Calculations with SevenNet-0 in SevenNet determine at which biaxial strain in the (001) plane the density of RbNaH2O2 (Pm) comes to 2.23 g/cm³ within 0.01 g/cm³. The available settings are limited to 0, +1, +2 and +3 %.

At 0 %, the first calculation yields 2.30 g/cm³.

We know that stretching a crystal usually lowers its density. As the present value is too high, the search continues with +2 % and obtains 2.23 g/cm³. This value is within the tolerance, which ends the search.